For 10 crystals of four elements, the formation energy is calculated successively with PBE in Quantum ESPRESSO 7.5 until one is found with a value of -1.32 eV/atom, within 0.09 eV/atom. Earlier calculations provide the volume per atom of each candidate, as listed in the following table.

```
candidate           volume per atom (Å³)
TiTa2NbAl12 (Pmmm)                  15.9
AlGaCu2Te4 (I-4)                    28.3
Sr2TiPbO6 (P4mm)                    15.1
MnZnAlCu (P4mm)                     13.2
ZnCd5SeS5 (P3m1)                    25.7
LaTiNO2 (Pmma)                      12.5
Zr2TiSiO8 (Cmm2)                    11.1
TiSi2SnO8 (Pmmm)                     9.9
BaNiSeO (Cmcm)                      20.3
HfSnPb2O6 (P4/mmm)                  14.2
```

Prior results for crystals of four elements suggest that the formation energy is mostly higher where the volume per atom is larger, and the search makes use of this relation.

Starting with Zr2TiSiO8, the calculated formation energy amounts to -3.00 eV/atom.

This result is too low, so a crystal with a larger volume per atom is taken next: BaNiSeO, whose volume per atom is 20.3 Å³. It gives -1.36 eV/atom.

Accordingly, this is the crystal sought, and no further candidates need to be examined.